# Crystals that contain phosphorus: screening by band gap

For 9 crystals that contain phosphorus, the question is which one has a band gap of 0.151 eV within 0.030 eV. Runs use WC with GPAW, one crystal at a time. All crystal structures are those relaxed with r2SCAN before the present runs. The mean atomic mass is already known for each candidate:

```
candidate   structure  mean atomic mass (u)
Al6As5P            Cm                 47.29
B3PN2            Imm2                 15.24
AlIn3As2P2       Fmm2                 72.90
AlB2SbP2         P3m1                 38.72
In4SbP3         P-43m                 84.25
SrHg2AsP         P4mm                118.94
Ga2SbP           Pmm2                 73.05
AlIn2PN2           Cm                 52.60
GaInP2           P3m1                 61.62
```

The candidates are crystals that contain phosphorus. Earlier results for crystals that contain phosphorus indicate that a higher mean atomic mass mostly comes with a smaller band gap, and this guides which candidate is tried.

Starting with AlIn3As2P2, the calculated band gap is 0.534 eV.

Too high: the search moves to a higher mean atomic mass, choosing In4SbP3 (84.25 u). The result is 0.000 eV.

A linear estimate through the last two points gives a mean atomic mass of about 81.04 u, so Ga2SbP, at 73.05 u, is next. It yields 0.167 eV.

The search stops here, since this crystal meets the target. Total: three runs.